**Ga2Ru (Fddd): adjusting biaxial strain in the (100) plane to reach a target density**

The aim is to find the biaxial strain in the (100) plane at which Ga2Ru (Fddd) has a density of 9.265 g/cm³, to within 0.020 g/cm³. The runs use r2SCAN-L in VASP 6.6.1. We can only run the calculations at -2, -1, 0, +1 and +2 %.

Run one is at 0 %. It gives 9.388 g/cm³.

The current value is too high. From physics, stretching a crystal usually lowers its density. That points us to +1 %, and the run gives 9.258 g/cm³.

This is within the tolerance, so the search ends here.

Interpolated between the results, the setting for exactly 9.265 g/cm³ is about +0.95 %.